To find which of 10 crystals that contain sulfur reached a band gap of 0.46 eV, within 0.06 eV, candidates were calculated singly with TPSS in VASP. Before the search, the mean atomic mass was on hand for all candidates:

```
candidate    structure  mean atomic mass (u)
AgGaS2            P3m1                    60
NbCu3S4          P-43m                    51
Sr2Cu2SeSF2       P4mm                    56
In2S3               Cc                    65
Pb4SeS3          Pm-3m                   125
Zn4TeSeS2         Pmm2                    67
PtS           P4_2/mmc                   114
GeSnS2              Cm                    64
Sn2SeS            R-3m                    87
PbS          rock salt                   120
```

Previous calculations on crystals that contain sulfur had shown a tendency for the band gap to be smaller when the mean atomic mass was higher. That tendency guided which candidate came next. First came NbCu3S4, and its band gap turned out to be 1.71 eV. Since the value was above the target, PtS was tried next, with a higher mean atomic mass of 114 u. The result was 0.50 eV. With that result, the search had found its crystal after two runs.